At what biaxial strain in the (001) plane does the volume per atom of ZrN (rock salt) come to 12.10 Å³, within 0.03 Å³? Calculations with PBEsol in SIESTA will settle this. The calculations are limited to a fixed set of settings, namely -1.2, 0, +1.2 and +2.4 %, and no values in between are available.

A first run at 0 % yields 11.87 Å³. The value so far is too low. Since stretching a crystal usually gives it more volume, the next setting should lie on the side this indicates, and so we take +1.2 %, which gives 12.10 Å³. With this the target of 12.10 Å³ is reached within the tolerance, and the search ends after two runs.